# Identification of a crystal with a prescribed volume per atom among crystals of space group Im-3m

Calculations with PBE in VASP are performed on one candidate at a time to find which of 13 crystals of space group Im-3m has a volume per atom of 14.17 Å³, within 1.00 Å³. The mean atomic mass is already known for each candidate and is listed in the following table.

| candidate | mean atomic mass (u) |
|---|---|
| La3Fe | 118.14 |
| Cs4Au | 145.72 |
| SnP4 | 48.52 |
| Pr4Hg | 152.85 |
| Ga4ICl3 | 64.02 |
| Cd4S | 96.34 |
| TiH4 | 10.38 |
| OsGe3 | 102.03 |
| As4Te3 | 97.50 |
| Sn3Te | 120.93 |
| Be3AgS4 | 32.89 |
| Na4Sb | 42.74 |
| SnC4 | 33.35 |

For crystals of space group Im-3m, it is known from earlier results that the volume per atom is mostly larger where the mean atomic mass is higher. This relation served as a guide in the search.

The first candidate is OsGe3, for which a volume per atom of 17.76 Å³ is obtained. The result lies above the target. Accordingly, Cd4S, whose mean atomic mass of 96.34 u is lower, is calculated next and gives 25.64 Å³. The rule of thumb is not borne out by Cd4S, whose result lies further from the target. Factors other than the mean atomic mass are evidently involved, and further candidates are calculated. To lower the result, a crystal with a lower mean atomic mass is selected: Ga4ICl3 (64.02 u). Its calculation yields 27.31 Å³. For Ga4ICl3, the result departs from the target rather than approaching it, which shows that the mean atomic mass does not fully determine the outcome. The search proceeds. To lower the result, a crystal with a lower mean atomic mass is selected: Be3AgS4 (32.89 u). Its calculation yields 14.35 Å³. This crystal meets the target within the tolerance and is thus the one being looked for.